For Mg2AsBr (R-3m), the share of Br replaced by Cl is varied until the calculated mean nearest-neighbour distance equals 2.7419 Å within 0.0020 Å. All runs use PBE+D3 in SIESTA. Calculations are available only at the settings 0, 25, 50, 75 and 100 %.

The first run, at 0 %, gives 2.7524 Å. First run: extreme setting, value too high. Only the settings on one side remain, so 50 % comes next. Result: 2.7313 Å. A straight line fitted to the previous two runs crosses the target at about 25 %. The next calculation uses the closest available setting, 25 %, and yields 2.7424 Å. Since this value is within the tolerance of the target value, no further runs are needed.